Among 11 crystals that contain copper, one is sought with a density of 4.29 g/cm³, within 0.20 g/cm³. Since each density must be calculated with PBE in VASP, the candidates are taken one by one.

The mean atomic mass is already known for each candidate and is listed below.

```json
[
  {"candidate": "CuBiH3", "structure": "R-3c", "mean atomic mass (u)": 55.1},
  {"candidate": "Ta5Cu", "structure": "P-6m2", "mean atomic mass (u)": 161.4},
  {"candidate": "Al2Cu", "structure": "P-6m2", "mean atomic mass (u)": 39.2},
  {"candidate": "Cu3O2", "structure": "I4/mmm", "mean atomic mass (u)": 44.5},
  {"candidate": "CuSbSe4", "structure": "P4mm", "mean atomic mass (u)": 83.5},
  {"candidate": "Al5Cu", "structure": "P4/mmm", "mean atomic mass (u)": 33.1},
  {"candidate": "InCu2", "structure": "P6_3/mmc", "mean atomic mass (u)": 80.6},
  {"candidate": "Ni2Cu", "structure": "antifluorite", "mean atomic mass (u)": 60.3},
  {"candidate": "Cu2Cl", "structure": "cubic Laves", "mean atomic mass (u)": 54.2},
  {"candidate": "Li3CuAu2", "structure": "P3m1", "mean atomic mass (u)": 79.7},
  {"candidate": "CuO", "structure": "R-3m", "mean atomic mass (u)": 39.8}
]
```

In earlier results for crystals that contain copper, the mean atomic mass and the density mostly rise together: a higher mean atomic mass goes with a higher density. This is used to select the next candidate.

The first candidate is CuBiH3, and its density comes out as 7.08 g/cm³. Since the value lies above the target, Al5Cu follows, with its lower mean atomic mass of 33.1 u. It yields 3.54 g/cm³. From the last two results, a linear estimate places the target near a mean atomic mass of 37.8 u. Al2Cu, with 39.2 u, is the nearest candidate left and gives 4.39 g/cm³. This agrees with the target of 4.29 g/cm³ within the tolerance, which identifies the crystal sought after three runs.